The question addressed here is what biaxial strain in the (010) plane gives Si2GeO6 (C222) a minimum direct gap of 4.66 eV, to within 0.01 eV. Each step is a calculation with PBEsol, carried out in Quantum ESPRESSO 7.5. The available settings are limited to -2, -1, 0, +1 and +2 %.

The search begins at 0 %, which yields 4.71 eV. Being too high, the first result leaves the direction open. A second run at -1 % returns 4.73 eV.

The last two runs, joined by a straight line, point to about +2.5 %. Taking the nearest available setting, +2 %, gives 4.58 eV. The target falls between 0 % and +2 %. A run at +1 %, within that range, returns 4.66 eV. As this is close enough to the target of 4.66 eV, no further runs were needed.